## Target mean nearest-neighbour distance of Sn2Bi2O7 (Fd-3m) and the strain along [001] under uniaxial stress that yields it

Calculations with PBE in VASP 6.6.1 determine at which strain along [001] under uniaxial stress the mean nearest-neighbour distance of Sn2Bi2O7 (Fd-3m) comes to 2.152 Å within 0.001 Å. The available settings are limited to -2, -1, 0, +1 and +2 %.

The search begins at 0 %, which gives 2.159 Å. So far the result is too high. From physics, stretching a crystal usually moves its atoms apart. This points to -2 %, and the run gives 2.152 Å. The result meets the target of 2.152 Å within the tolerance, so the search stops after two runs.